The task is to bring the band gap of Na2SeO4 (Fddd) to 4.17 eV, within 0.03 eV, by changing the thickness of a film with (010) faces. Each run is an r2SCAN calculation in VASP. Only a fixed set of settings can be used. These are 5.2, 7.8, 10.4 and 12.9 Å.

The first run, at 5.2 Å, gives 4.54 eV.

We started at an extreme setting. The value there is too high. This leaves settings on one side only. Next comes 10.4 Å, with a result of 4.10 eV.

Since the target falls between the results at 5.2 Å and 10.4 Å, we go to 7.8 Å. There we obtain 4.17 eV.

The value matches 4.17 eV within the tolerance, and no further run is needed.

The runs are summed up in the table that follows. They appear in the order in which they were made.

| thickness (Å) | band gap (eV) |
|---|---|
| 5.2 | 4.54 |
| 10.4 | 4.10 |
| 7.8 | 4.17 |